The task is to find the strain along [1-100] under uniaxial stress at which Ti (P6/mmm) has a Fermi velocity of 2.08 ×10⁵ m/s, within 0.01 ×10⁵ m/s. The runs use rSCAN in GPAW. The crystal structures were relaxed beforehand with another method, r2SCAN. Only the following settings are available: -2.4, -1.2, 0, +1.2 and +2.4 %.

At 0 %, the first run gives 2.25 ×10⁵ m/s. That is too high, and one run alone does not show which way to go, so a second run is made at -2.4 %. It gives 2.33 ×10⁵ m/s. Wrong direction: the value moved away from the target, so +1.2 % is tried on the other side and gives 2.17 ×10⁵ m/s. Drawing a straight line through the last two results puts the target at about +3.2 %, so +2.4 % is run next and gives 2.08 ×10⁵ m/s. That result is close enough to the target of 2.08 ×10⁵ m/s, and the search stops after four runs.